Finding the pressure that gives ZrO2 (fluorite) a wanted maximum zone-centre phonon frequency without LO shift

We want the maximum zone-centre phonon frequency without LO shift of ZrO2 (fluorite) to be 571.4 cm⁻¹, within 1.0 cm⁻¹, and vary the pressure to get there. The calculations use PBE in Quantum ESPRESSO 7.5. The available settings are 0, 1.5, 3 and 6 GPa. Runs at other values are not possible.

Run 1 is at 3 GPa. It gives 561.6 cm⁻¹. Too low. One run alone does not tell which way to move, so a second run follows at 6 GPa, giving 571.6 cm⁻¹. The result falls within the tolerance. No further runs are needed. An interpolation of the runs gives about 5.94 GPa for exactly 571.4 cm⁻¹.